We seek the biaxial strain in the (001) plane at which Si2N2O (Cmc2_1) has a volume per atom of 12.09 Å³. A deviation of 0.02 Å³ is accepted. The volume per atom is calculated with PBE, using Quantum ESPRESSO. Runs are possible at -0.5, 0, +0.5 and +1 %, and at no other setting.

The first run, at 0 %, gives 12.18 Å³.

The current value is too high. We recall that stretching a crystal usually gives it more volume. This points to -0.5 % as the next setting, and the calculation gives 12.08 Å³. This is within the tolerance. No further run is needed.